### Finding the pressure that gives Cs2Pb2Br3Cl3 (P-4m2) the wanted minimum direct gap

The task is to find out at which pressure the minimum direct gap of Cs2Pb2Br3Cl3 (P-4m2) equals 1.26 eV, within 0.01 eV, using calculations with PBEsol in the unnamed plane-wave code. We can only run the calculations at the following settings: 0, 1, 2 and 4 GPa. Values in between are not available.

Our first run is at 0 GPa. It gives 1.61 eV. Here is what we know so far: the first run used the end of the range, and its value is too high. The remaining settings all lie on one side of it. Trying 2 GPa next, we get 1.28 eV. We moved in the right direction, but not far enough yet. The next run is at 4 GPa, and it gives 1.26 eV. With 1.26 eV at 4 GPa, we have reached the target of 1.26 eV, after three runs.

To sum up, this table shows each run we made, in the same order as in the text.

| pressure (GPa) | minimum direct gap (eV) |
|---|---|
| 0 | 1.61 |
| 2 | 1.28 |
| 4 | 1.26 |